The task is to find, among 8 crystals that contain indium, a crystal whose minimum direct gap is 0.27 eV within 0.03 eV. I run PBE+rVV10L in VASP 6.6.1 for one candidate after another. For the structures themselves I relied on a prior relaxation with PBE+D3(BJ).

The mean atomic mass of each candidate is already known and listed below.

<table>
<tr><th>candidate</th><th>mean atomic mass (u)</th></tr>
<tr><td>In8Se5S3 (P3m1)</td><td>88.1</td></tr>
<tr><td>InSe (R3m)</td><td>96.9</td></tr>
<tr><td>GaInS2 (P-6m2)</td><td>62.2</td></tr>
<tr><td>InTe (R3m)</td><td>121.2</td></tr>
<tr><td>GaInSe2 (Cm)</td><td>85.6</td></tr>
<tr><td>GaIn3Se3S (P3m1)</td><td>85.4</td></tr>
<tr><td>VInN2Cl2 (Cm)</td><td>44.1</td></tr>
<tr><td>Ga3InSe4 (P3m1)</td><td>80.0</td></tr>
</table>

To pick candidates, I rely on what earlier results show for crystals that contain indium: those with a higher mean atomic mass mostly have a smaller minimum direct gap.

Starting with GaIn3Se3S, I find 0.40 eV. The result is above the target. I therefore choose In8Se5S3, with a higher mean atomic mass of 88.1 u, and get 0.42 eV. With In8Se5S3 I am further from the target than before, against the rule of thumb. Mean atomic mass is not all that matters here, and I keep searching. I need a lower value, so I go to a crystal with a higher mean atomic mass. For InSe, with 96.9 u, I get 0.28 eV. That fits 0.27 eV within the tolerance, and the search ends after three runs.